# Search of point defects in crystals that contain arsenic for a crystal of given defect formation energy

This brief looks among 8 point defects in crystals that contain arsenic for one with a defect formation energy of 2.46 eV, with a tolerance of 0.10 eV. Runs use PBE+D3(BJ) in GPAW, one candidate at a time. The table below lists the outward shift of the neighbours of every candidate, taken from earlier calculations.

```
candidate,crystal structure,defect,mean outward shift of neighbours (Å)
Al2AsP,P-4m2,"As-on-Al antisite, cell of 32 atoms",0.134
AlGa2AsP2,P3m1,"Al-on-Ga antisite (next to 3 As and 1 P), cell of 24 atoms",-0.013
ZrTiAs2Br2,P2/m,"Ti vacancy, cell of 23 atoms",0.094
As2Se3,C2/m,"Se vacancy (site 3 of 3), cell of 29 atoms",-0.110
As2S3,C2/m,"As vacancy (6-fold site), cell of 29 atoms",0.004
TiAsCl,P3m1,"As vacancy, +1% biaxial strain in the (0001) plane, cell of 26 atoms",0.385
AlGaInAs3,P3m1,"Al-on-Ga antisite, cell of 24 atoms",-0.014
As4P,Cm,"P-on-As antisite (site 8 of 8), cell of 30 atoms",-0.073
```

For point defects in crystals that contain arsenic, earlier results show outward shift of the neighbours and defect formation energy mostly rising together: a larger outward shift of the neighbours usually means a higher defect formation energy. I pick candidates accordingly.

1. My first run is for the Ti vacancy in ZrTiAs2Br2. The defect formation energy is 1.45 eV.
2. Below the target, so the next candidate should have a larger outward shift of the neighbours. The As-on-Al antisite in Al2AsP, at 0.134 Å, gives 2.44 eV.

This is the crystal I was looking for, so the search ends here.